The question is which of 10 crystals of three elements has a Debye temperature of 199.5 K, within 7.0 K. The Debye temperature is calculated with MACE-MPA-0 in MACE, one candidate at a time. The mean atomic mass of each candidate is already known and is listed below.

```
candidate,mean atomic mass (u)
In3Ni9C (P4/mmm),68.1
ZnNi12Ge3 (Im-3m),61.7
PbZrO3 (cubic perovskite),69.3
Al3InSe6 (Cm),67.0
Ti3AlCo4 (Im-3m),50.8
CoNi6Pt (Pmm2),75.8
NiCu2Ag (P4/mmm),73.4
MgZnSe2 (Pmc2_1),61.9
GaIn2Sb3 (Cm),110.8
Al3P2N (P3m1),26.2
```

Earlier results for crystals of three elements show that those with a higher mean atomic mass mostly have a lower Debye temperature. I used this to choose the candidates.

For In3Ni9C, the first candidate, the result is 393.5 K. That is too high, so the next candidate has a higher mean atomic mass: GaIn2Sb3, at 110.8 u. It gives 197.0 K. This crystal is the one being sought, so the search ends after two runs.